Using SevenNet 0.13.0 with SevenNet-0, 12 crystals of three elements are screened one at a time for an elastic constant C33 of 336.66 GPa, within 10.00 GPa.

Below are the candidates with their volume per atom, obtained in earlier calculations.

| candidate | volume per atom (Å³) |
|---|---|
| K2PtC2 (P-3m1) | 24.6 |
| YScTe2 (R-3m) | 27.5 |
| TaCo2Rh (P4/mmm) | 13.1 |
| MgAuSn (P6_3mc) | 22.9 |
| AlWN2 (P3m1) | 11.6 |
| AlGa3O6 (R3) | 9.7 |
| Ni3Si5Sb (P3m1) | 14.7 |
| SnSiO4 (I-4m2) | 11.6 |
| Ni2AuSn3 (P6_3/mmc) | 19.3 |
| KBiTe2 (R-3m) | 38.1 |
| Zn4TeSe3 (P3m1) | 25.1 |
| Zr3MoN4 (P-6m2) | 11.7 |

Within crystals of three elements, the volume per atom and the elastic constant C33 have tended to move in opposite directions: those with a larger volume per atom mostly have a lower elastic constant C33. This informs the choice. First up is Zn4TeSe3, at 92.48 GPa. Since the result falls short, AlGa3O6 is chosen for its smaller volume per atom of 9.7 Å³. Result: 333.06 GPa. Target of 336.66 GPa met. This crystal is the one the search was after.